# A target minimum direct gap among crystals that contain sodium

Calculations with GLLB-SC in GPAW are run on 8 crystals that contain sodium in turn. The aim is a minimum direct gap of 5.136 eV. The tolerance is 0.100 eV. Structure relaxation was done in a separate step with PBEsol.

Each candidate's mean atomic mass is available before the search starts. The values are as follows.

```json
[
  {"candidate": "KNaTe", "structure": "Pnma", "mean atomic mass (u)": 63.23},
  {"candidate": "NaSi2N3", "structure": "Cmc2_1", "mean atomic mass (u)": 20.20},
  {"candidate": "NaTaO3", "structure": "R3c", "mean atomic mass (u)": 50.39},
  {"candidate": "Na2CuP", "structure": "Cmcm", "mean atomic mass (u)": 35.12},
  {"candidate": "NaScO2", "structure": "R-3m", "mean atomic mass (u)": 24.99},
  {"candidate": "NaLi2H3", "structure": "P-3m1", "mean atomic mass (u)": 6.65},
  {"candidate": "Na2SiO3", "structure": "Cmc2_1", "mean atomic mass (u)": 20.34},
  {"candidate": "NaNbO3", "structure": "Amm2", "mean atomic mass (u)": 32.78}
]
```

Among crystals that contain sodium, a higher mean atomic mass mostly goes with a smaller minimum direct gap. The search uses this to choose the next candidate.

The first calculation is for KNaTe. The minimum direct gap is 4.583 eV. The value is too low. NaTaO3 is calculated next, because its mean atomic mass of 50.39 u is lower. The result is 5.150 eV. This is the crystal the search was looking for. It was found after two runs.